# Finding the share of Cu replaced by Ag that gives CuGePS (R3m) a chosen lattice parameter c

At what share of Cu replaced by Ag does the lattice parameter c of CuGePS (R3m) come to 20.3321 Å, within 0.0900 Å? I answered this with r2SCAN calculations in the unnamed plane-wave code. Only a fixed set of settings was available for the calculations, namely 0, 25, 50, 75 and 100 %, so the answer has to be one of these.

The search began with a run at 25 %, giving 18.7708 Å. This is too low. One result is not enough to tell which way to move, so a second run was done at 75 %, and it gives 19.7328 Å.

The change was in the right direction but too small, so a run was made further along at 100 %, giving 20.3523 Å. This is close enough to 20.3321 Å to meet the tolerance, and so the search ended. Interpolation between the runs places exactly 20.3321 Å at about 99.2 %.